**Finding the biaxial strain in the (001) plane that brings Cd4Te2SeS (Pm) to a chosen maximum zone-centre phonon frequency without LO shift**

This search asks which biaxial strain in the (001) plane gives Cd4Te2SeS (Pm) a maximum zone-centre phonon frequency without LO shift of 344.66 cm⁻¹, to within 0.70 cm⁻¹. Each step is a Stillinger-Weber calculation in LAMMPS. Only the settings -3, -1.5, 0, +1.5 and +3 % are available for calculation.

We start at 0 % and obtain 339.35 cm⁻¹.

That is too low, and one run does not show which way to go, so we try -3 %. It gives 346.05 cm⁻¹.

The target lies between the results at -3 % and 0 %, so we try -1.5 % in between. It gives 342.55 cm⁻¹.

Neither -3 % nor -1.5 % hits the target within the tolerance, although these neighbouring settings bracket 344.66 cm⁻¹. The closest result belongs to -3 %, at 346.05 cm⁻¹. Drawing a straight line between the two gives an estimate of about -2.4 % for where the target lies.